### Selecting from crystals that contain germanium by density

Which of 12 crystals that contain germanium has a density of 5.333 g/cm³, within 0.300 g/cm³? The density is calculated with PBEsol in GPAW, one candidate at a time.

The table lists the known mean atomic mass of every candidate.

| candidate | mean atomic mass (u) |
|---|---|
| Si7Ge8Sn (P-4m2) | 56.0 |
| ZnGe2SnO7 (C2) | 40.1 |
| CoMoGe (P-62m) | 75.8 |
| ZrPtGe2 (Pmc2_1) | 107.9 |
| CoPdSiGe (P2_1) | 66.5 |
| Ca3GeO (Pm-3m) | 41.8 |
| Si4Ge3Sn (Pm) | 56.1 |
| NiPtSiGe (P2_1/m) | 88.6 |
| Ru4Ge3C (R3) | 79.3 |
| RbGeI3 (R3m) | 107.8 |
| Pd5PtGe3 (Amm2) | 105.0 |
| GeC3 (P-4m2) | 27.2 |

Among crystals that contain germanium, a higher mean atomic mass mostly goes with a higher density, according to earlier results. The search uses this.

First comes CoMoGe, which gives 9.560 g/cm³. This is above the target. A candidate with a lower mean atomic mass should help, and ZnGe2SnO7 has one, at 40.1 u. Its result is 5.415 g/cm³. This is the crystal that was looked for, and the search ends.